# Crystals of space group R-3 screened for a target density

Among 14 crystals of space group R-3, one with a density of 5.770 g/cm³ to within 0.100 g/cm³ was sought. Candidates were calculated one at a time with rigid-ion Morse in LAMMPS 22 Jul 2025. Already available for all candidates is the mean atomic mass, as listed here.

| candidate | mean atomic mass (u) |
|---|---|
| MgGeO3 | 28.99 |
| Ba2Zr2Ge3O12 | 45.63 |
| ZnSiO3 | 28.29 |
| Ba2Zr7O16 | 46.77 |
| CrFeO3 | 31.17 |
| Li8TiO6 | 13.29 |
| Ti3SiO8 | 24.97 |
| CaTiO3 | 27.19 |
| Sr2Zr7O16 | 42.79 |
| Li8SnO6 | 18.01 |
| Sc4Ti3O12 | 27.13 |
| MnGeO3 | 35.11 |
| BaTiO3 | 46.64 |
| MgSiO3 | 20.08 |

For crystals of space group R-3, earlier results indicate that the density is mostly higher where the mean atomic mass is higher. This relation was used to choose candidates.

To begin, Li8SnO6 is taken, giving a density of 3.352 g/cm³.

Since the value falls short, a candidate with a higher mean atomic mass comes next. That is Sr2Zr7O16 (42.79 u), which gives 5.437 g/cm³.

A linear estimate from the last two results places the target near a mean atomic mass of 46.75 u, so Ba2Zr7O16, at 46.77 u the closest among those left, is calculated next. It yields 5.812 g/cm³.

Hence this crystal is the one being looked for, and no further candidates need to be examined.